Problem: at which strain along [010] under uniaxial stress does the minimum direct gap of NaNbO3 (Amm2) reach 2.90 eV, to within 0.01 eV? This is answered by calculations with PBEsol in ABINIT. Calculations can only be run at the following settings: -3, -2, -1 and 0 %.

Run 1 at 0 %: 2.96 eV. The first run, at the outermost setting, gave a value that is too high. With that, the search can only move in one direction. Next comes -1 %, with a result of 2.93 eV. Linearly, the target would lie at about -2.0 %. The closest setting available is -2 %. It gives 2.90 eV. The result agrees with the target of 2.90 eV within the tolerance, so no further runs are needed.